To find the pressure at which the lattice parameter a of SrScCu10 (P6/mmm) is 4.993 Å, within 0.010 Å, I ran a series of calculations with PBE in SIESTA. Runs are possible only at 0, 4, 8 and 16 GPa, so that is the set of settings to choose from.

My starting point was 0 GPa, and the result there was 5.064 Å. Since the value was too high and pressure usually shortens the lattice parameters, the sensible next step was 8 GPa. It gave 4.932 Å. Drawing a straight line through the last two results puts the target at roughly 4.3 GPa. The closest setting I could use was 4 GPa, and there the result was 4.993 Å. Since this lies within the tolerance, the search was complete after three runs.